PBE+D3 calculations with SIESTA locate the biaxial strain in the (11-20) plane giving ZnS (wurtzite) a density of 4.094 g/cm³ (tolerance 0.010 g/cm³). The accessible settings are restricted to -3.6, -2.4, -1.2 and 0 %.

The run at 0 % returns 4.069 g/cm³. With the value too low, the next step follows from physics: stretching a crystal usually lowers its density. Hence -2.4 %, giving 4.181 g/cm³. The target lies between the results at -2.4 % and 0 %, so -1.2 % is tried next. It gives 4.130 g/cm³. The search ends without a match. The target of 4.094 g/cm³ falls between the results for -1.2 % and 0 %, adjacent settings, yet neither is within tolerance. The nearest is 0 % (4.069 g/cm³). Interpolating linearly, the target would be reached at about -0.5 %.